Using SCAN in GPAW, we work through 11 crystals of two elements, one at a time, in search of an elastic constant C44 of 37.3 GPa within 1.0 GPa.

Earlier calculations give the volume per atom of each candidate, as the following table lists.

| candidate | volume per atom (Å³) |
|---|---|
| GeTe (rock salt) | 26.02 |
| LiH (rock salt) | 8.11 |
| PbS (rock salt) | 26.35 |
| GeS (rock salt) | 19.51 |
| ZnTe (zinc blende) | 27.94 |
| GaP (wurtzite) | 20.52 |
| SnC (zinc blende) | 16.00 |
| LiF (rock salt) | 8.07 |
| AlP (wurtzite) | 20.47 |
| ZnSe (zinc blende) | 22.46 |
| GaAs (wurtzite) | 22.82 |

The choice follows a trend from earlier results for crystals of two elements: where the volume per atom is larger, the elastic constant C44 is mostly lower. We begin with AlP, which gives 41.0 GPa. We continue with GaP, whose volume per atom is larger at 20.52 Å³, because the last result is too high. This yields 45.4 GPa. For GaP, the result departs from the target despite the rule of thumb. The volume per atom alone does not determine the outcome. Since the result is too high, the next candidate has a larger volume per atom. We choose ZnSe (22.46 Å³) and obtain 42.7 GPa. From a linear estimate through the last two results, the target lies at a volume per atom of about 26.34 Å³. The closest remaining crystal, PbS (26.35 Å³), gives 20.8 GPa. A straight line through the last two results crosses the target at a volume per atom near 23.42 Å³. We therefore calculate GaAs, whose volume per atom of 22.82 Å³ is closest, and get 38.2 GPa. This crystal meets the target of 37.3 GPa, and the search stops.